# Crystals that contain barium: search for a given effective hole mass

To find which of 10 crystals that contain barium reaches an effective hole mass of 0.213 mₑ within 0.050 mₑ, we ran PBEsol calculations in GPAW, one candidate at a time. Each candidate's minimum direct gap had been calculated earlier. These values are given below.

\begin{tabular}{lrr}
\hline
candidate & structure & minimum direct gap (eV) \\
\hline
Ba2TaBiS6 & Fm-3m & 1.03 \\
BaCaMgTeO6 & F-43m & 2.49 \\
BaTeSe & Fmmm & 0.99 \\
BaBeTe2 & R-3m & 0.93 \\
BaAg2O2 & I4\_1/amd & 1.84 \\
BaCl2 & Pnma & 4.86 \\
CsBaI3 & Pnma & 3.61 \\
Ba3Ti2SnO9 & Cmmm & 2.42 \\
BaGeO3 & R-3m & 2.05 \\
BaHf2PbO6 & Amm2 & 3.85 \\
\hline
\end{tabular}

The choice followed earlier results for crystals that contain barium, in which a larger minimum direct gap was mostly accompanied by a larger effective hole mass.

We started with BaHf2PbO6, which gave 1.584 mₑ. Since the result was too high, we chose BaBeTe2, with a smaller minimum direct gap (0.93 eV). Its result was 0.181 mₑ. This was the crystal we were looking for, so the search ended after two runs.